## Searching over strain along [0001] under uniaxial stress for a target uniaxial stress in Na2SrSnO4 (P-6m2)

For Na2SrSnO4 (P-6m2), we look for the strain along [0001] under uniaxial stress that gives a uniaxial stress of 1.0 GPa (within 0.2 GPa). Calculations with PBE in VASP will tell us. Keep in mind that we cannot pick any setting we like. Runs exist for -1.6, -0.8, +0.8 and +1.6 % and nothing else.

First try: +1.6 %. This gives 1.7 GPa. We are too high at the moment. Recall that more stretching needs more tensile stress. This points us to +0.8 %, which gives 0.9 GPa. That meets the target of 1.0 GPa. The answer is +0.8 %, with 0.9 GPa. It took two runs. An interpolation between runs puts exactly 1.0 GPa at roughly +0.900 %.